# Choosing the pressure for a target lattice parameter a in WSiO5 (I4mm)

For WSiO5 (I4mm), we search for the pressure that gives a lattice parameter a of 5.019 Å, with a tolerance of 0.002 Å. The calculations use vdW-DF2 in SIESTA 5.4.2. You can pick from 0, 1.5, 3 and 6 GPa, and no other settings are possible for the runs.

Starting at 0 GPa, we obtain 5.027 Å.

The result so far is too high. Since pressure usually shortens the lattice parameters, the next run uses 3 GPa, which gives 5.010 Å.

A straight line through the last two runs reaches the target at about 1.4 GPa. The nearest setting available is 1.5 GPa, which gives 5.018 Å.

That is close enough to 5.019 Å, and the search ends after three runs.